Finding the pressure that gives a target band gap for ScAlN2 (P3m1)

Calculations with PBE in SIESTA were used to find the pressure at which the band gap of ScAlN2 (P3m1) is 3.313 eV, within 0.009 eV. Only 0, 3, 6 and 9 GPa can be run, and nothing in between.

The initial calculation at 3 GPa gives 3.268 eV.
Below the target, and one run cannot tell which way to move. At 6 GPa: 3.317 eV.
That is close enough to 3.313 eV to be within the tolerance, so no further runs are needed.